The goal is the biaxial strain in the (001) plane at which HfMoSi (Pnma) has a volume per atom of 16.81 Å³, to within 0.05 Å³. Each run uses PBEsol in VASP 6.6.1. Runs are possible only at 0, +1.5, +3 and +4.5 %.

At 0 %, the result is 16.17 Å³.
The result is too low, and stretching a crystal usually gives it more volume. So +3 % is the next setting. It yields 16.83 Å³.
That is within the tolerance, so no further run is needed. Total: two runs.